Target: a volume per atom of 11.69 Å³, within 0.05 Å³, for TiO2 (anatase). Setting varied: uniaxial strain along x. Method: r2SCAN in the unnamed code. Calculations are available only at 0, +1.37, +3.72 and +5.27 %.

The first run, at 0 %, gives 11.41 Å³. The value so far is too low. Since stretching a crystal usually gives it more volume, the next run uses +1.37 %, which gives 11.56 Å³.

Still short of the target after a step in the right direction. Going on to +3.72 % gives 11.83 Å³. No setting meets the tolerance. The results for +1.37 % and +3.72 % bracket the target of 11.69 Å³, but neither lies within tolerance. The closest is +1.37 %, at 11.56 Å³. A straight line between the two results reaches 11.69 Å³ at about +2.5 %.